Finding the pressure at which Cs2O (R-3m) reaches a target mean nearest-neighbour distance

For Cs2O (R-3m), which pressure brings the mean nearest-neighbour distance to 2.8325 Å? We accept a result within 0.0020 Å. Calculations are done with r2SCAN, using VASP 6.6.1. The available settings are 0, 0.5, 1 and 1.5 GPa. No other values can be run.

Starting at 0 GPa gives 2.8603 Å.

We try 1 GPa next, because the value is too high and pressure usually brings the atoms closer together. The run gives 2.8319 Å. This meets the target of 2.8325 Å. The search took two runs.